Which of 8 crystals that contain gallium has an effective hole mass of 0.09 mₑ, within 0.02 mₑ? To find out, we calculate the effective hole mass of one candidate after another with RPBE in VASP 6.6.1. The crystal structures used here had been relaxed beforehand with PBE.

The following table lists the minimum direct gap of each candidate, taken from earlier calculations.

| candidate | structure | minimum direct gap (eV) |
|---|---|---|
| AlGaIn2O6 | R3 | 2.078 |
| YSc2Ga2N5 | R3m | 1.537 |
| YSc3GaN5 | R3m | 1.298 |
| AlGaIn2S6 | R3 | 0.909 |
| AlGaInAs3 | Imm2 | 0.404 |
| GaAlSb2 | Cm | 0.572 |
| Al2Ga6P7N | Pm | 0.827 |
| AlGaS3 | R3c | 1.609 |

Since earlier results for crystals that contain gallium show that a larger minimum direct gap mostly goes with a larger effective hole mass, the minimum direct gap serves as a guide in this search. The search begins with YSc3GaN5. Its calculated effective hole mass is 0.58 mₑ. That is above the target, so we choose Al2Ga6P7N, whose minimum direct gap of 0.827 eV is smaller. It gives 0.24 mₑ. From a linear estimate through the last two results, the target lies near a minimum direct gap of 0.619 eV. The closest remaining candidate is GaAlSb2, at 0.572 eV, which gives 0.09 mₑ. The search is complete after three runs, with this crystal as the result.